Tuning the volume per atom of MnRuAs (P-62m) by biaxial strain in the (0001) plane

This search finds the biaxial strain in the (0001) plane for which MnRuAs (P-62m) reaches a volume per atom of 14.39 Å³, with a tolerance of 0.02 Å³. Runs use PBE in the unnamed plane-wave code. Only the following settings are available for runs: -3, -2, -1 and 0 %.

At -1 %, the result is 14.66 Å³. The value is too high. Since stretching a crystal usually gives it more volume, the next run uses -3 %, which gives 14.38 Å³. This is close enough to 14.39 Å³. The search is complete. An interpolation between runs puts the exact value of 14.39 Å³ near -2.93 %.